# Controlling the density of Li2O (antifluorite) with the share of O replaced by S

Runs with PBE in the unnamed code were used to locate the share of O replaced by S at which the density of Li2O (antifluorite) equals 1.87 g/cm³ to within 0.02 g/cm³. Calculations can only be done at 0, 25, 50, 75 and 100 %.

The first run is at 75 % and gives 1.71 g/cm³.

Too low, and one result says nothing about the direction. The next run, at 25 %, gives 1.87 g/cm³.

This is close enough to 1.87 g/cm³, and the search ends after two runs.